## Finding the pressure that gives ScGaSi2O7 (C2) a chosen density

The question is which pressure gives ScGaSi2O7 (C2) a density of 4.16 g/cm³, with a tolerance of 0.02 g/cm³. Runs with PET-OMAD-S in UPET settle it. Our calculations admit no settings other than 0, 5, 10 and 15 GPa.

A first calculation at 15 GPa returns 4.27 g/cm³.

So far the value is too high. Given that pressure raises the density, the search turns to 5 GPa, where the calculation yields 4.04 g/cm³.

The last two runs, joined by a straight line, point to roughly 10.2 GPa. We choose 10 GPa, the nearest available setting, and find 4.15 g/cm³.

This meets the target 4.16 g/cm³ within the tolerance and ends the search after three runs.

The table below collects the runs just described and keeps the order in which they were carried out.

| pressure (GPa) | density (g/cm³) |
|---|---|
| 15 | 4.27 |
| 5 | 4.04 |
| 10 | 4.15 |